### Which of the crystals of space group Fddd that contain carbon has the wanted formation energy?

Which of 14 crystals of space group Fddd that contain carbon has a formation energy of -0.175 eV/atom, within 0.010 eV/atom? We calculate the formation energy with PBE in VASP, one candidate at a time.

Earlier calculations give the volume per atom of each candidate:

| candidate | volume per atom (Å³) |
|---|---|
| ScCr2C2 | 11.17 |
| RbC8 | 13.68 |
| PrMn2C2 | 12.21 |
| SmMn2C2 | 11.86 |
| TmFe2C2 | 11.01 |
| PrNi2C2 | 12.20 |
| ErFe2C2 | 11.06 |
| PrCo2C2 | 11.89 |
| YFe2C2 | 11.22 |
| NdNi2C2 | 12.06 |
| CsC8 | 14.49 |
| SrNi2C2 | 12.41 |
| BaC8 | 12.45 |
| NaC8 | 11.09 |

Among crystals of space group Fddd that contain carbon, a larger volume per atom mostly goes with a higher formation energy, according to earlier results. This guides our next pick. For ScCr2C2, our first candidate, the formation energy is -0.257 eV/atom. The value is too low. Next comes SmMn2C2, whose volume per atom of 11.86 Å³ is larger, and it gives -0.239 eV/atom. Joining the last two results with a straight line, we expect the target near a volume per atom of 14.31 Å³. The nearest candidate left is CsC8, with 14.49 Å³. It yields -0.172 eV/atom. With this crystal the search is complete after three runs, since it is the one we are looking for.